Finding the right minimum direct gap among crystals that contain gallium

Which of these 14 crystals that contain gallium has a minimum direct gap of 3.533 eV, give or take 0.100 eV? We work through them one by one with RPBE runs in SIESTA. Before these calculations, all structures had been relaxed with PBEsol.

For guidance, the mean atomic mass of each candidate, already known:

| candidate | mean atomic mass (u) |
|---|---|
| Al2Ga5As6P (R3m) | 63.1 |
| Sc2Ga3In3O12 (R3) | 41.8 |
| MgScGaO4 (R3m) | 29.0 |
| Zn3GaInO6 (R3m) | 43.3 |
| Ga2O3 (R-3c) | 37.5 |
| AlGa4InP6 (R3) | 50.5 |
| Ga2InP3 (I-4m2) | 57.9 |
| Ga2InBN4 (Cm) | 40.1 |
| ScAl2GaO6 (Cm) | 26.5 |
| VGaPb2O6 (Pmm2) | 63.1 |
| Sc4GaInN6 (Pm) | 37.4 |
| Al5GaN6 (P3m1) | 24.1 |
| AlGaIn2O6 (R3) | 42.2 |
| ScGaIn2O6 (R3) | 44.0 |

The choice is guided by earlier results for crystals that contain gallium, where a higher mean atomic mass mostly came with a smaller minimum direct gap.

Starting with Sc4GaInN6: 1.119 eV. Below target. Next is Al5GaN6, with a lower mean atomic mass (24.1 u). Result: 3.687 eV. The linear estimate points to a mean atomic mass of about 24.9 u. Closest among the rest is ScAl2GaO6, with 26.5 u. Result: 3.904 eV. The result for ScAl2GaO6 goes against the guide, so there is more at play than mean atomic mass. We keep going. Since the value exceeds the target, the next candidate is MgScGaO4, whose mean atomic mass is higher at 29.0 u. Its result is 3.469 eV. That matches 3.533 eV within the tolerance, so this is our crystal.